We want to know at which pressure the maximum zone-centre phonon frequency without LO shift of LiI (rock salt) comes to 205.22 cm⁻¹, allowing 4.00 cm⁻¹ either way. PBE calculations in ABINIT 10.8.3 will tell us. The settings you can choose from are 0, 1, 2, 3 and 4 GPa, and nothing in between can be run.

Our first run is at 3 GPa. The result is 190.97 cm⁻¹. We are below the target. To find out which direction helps, we run at 4 GPa as well, which gives 206.74 cm⁻¹. That is close enough to the target of 205.22 cm⁻¹, and we stop after two runs. For exactly 205.22 cm⁻¹, interpolating between the runs gives a setting of about 3.90 GPa.